Pressure needed to reach a target change in volume per atom in Si7Ge (Pmm2)

Using PET-OMat-S in UPET, we determine at which pressure the change in volume per atom of Si7Ge (Pmm2) comes to -2.369 %, within 0.200 %. Calculations are available only at the following settings: 1, 2, 3 and 4 GPa.

At 1 GPa, the starting point, the result is -1.160 %. The search began at one boundary of the settings, where the value proved too high. Moving to the only side left, it tries 2 GPa and finds -2.255 %. This meets the target within the tolerance, and the search stops after two runs.